The aim is a Debye temperature of 135 K, within 2 K, among 10 crystals that contain mercury. Each candidate gets its own PET-OMat-S+D3(BJ) calculation in UPET 0.3.1. Candidates and their known mean atomic mass:

\begin{tabular}{lrr}
\hline
candidate & structure & mean atomic mass (u) \\
\hline
ZnHg2SeS2 & P3m1 & 101.6 \\
Hg4Te3Se & P-43m & 158.0 \\
ZnCd8Hg3Se10S2 & P1 & 100.8 \\
HgCdTe2 & P3m1 & 142.1 \\
Cd2Hg2Te3Se & Cm & 136.0 \\
CsHgSb & P6\_3/mmc & 151.8 \\
KHgSb & P6\_3/mmc & 120.5 \\
Zn3HgS4 & P3m1 & 65.6 \\
Cd3HgTe3S & R3m & 119.1 \\
MgZn2Cd3Hg2Te8 & C2 & 119.6 \\
\hline
\end{tabular}

For crystals that contain mercury, past results show a higher mean atomic mass usually together with a lower Debye temperature. Candidates are picked accordingly.

For ZnHg2SeS2, the first candidate, the calculated Debye temperature is 187 K.

The result lies above the target, so the search moves to a higher mean atomic mass. Cd2Hg2Te3Se, at 136.0 u, gives 136 K.

Close enough to 135 K. This crystal is the one, found after two runs.